Tuning the mean nearest-neighbour distance of HfTiPb2O6 (P4/mmm) by pressure

The pressure is varied until the calculated mean nearest-neighbour distance of HfTiPb2O6 (P4/mmm) comes within 0.0010 Å of 2.1366 Å. All runs use PBEsol in VASP 6.6.1. The setting can take only the values 0, 1.5, 3, 4.5 and 6 GPa, and no others are available for calculation.

Starting at 6 GPa, the calculation gives 2.1167 Å.

At this stage the result was too low. It is known that pressure usually brings the atoms closer together. Accordingly, the search moved to 4.5 GPa, where the calculated value was 2.1215 Å.

The straight line through the two most recent points crosses the target at about -0.2 GPa. A run at 0 GPa, the nearest available setting, gives 2.1369 Å.

This satisfies the tolerance. In total the search comprised three runs.